We want the share of O replaced by Se at which YTaO4 (P2/c) has a gap between filled and empty levels of 4.50 eV. A deviation of up to 0.06 eV is acceptable. The calculations use HSE06 in the unnamed plane-wave code. The allowed settings are 0, 3.12, 6.25 and 12.5 %, and no others.

A first calculation at 3.12 % yields 4.64 eV.

That is too high. A single point does not show the trend. A run at 0 % gives 5.76 eV.

The direction was wrong. We switch to the other side and try 12.5 %. This gives 4.21 eV.

The target is enclosed by the runs at 3.12 % and 12.5 %. A run at 6.25 %, inside this range, gives 4.49 eV.

That is close enough to 4.50 eV. No further run is needed.

Interpolation between the calculated points gives about 6.04 % for exactly 4.50 eV.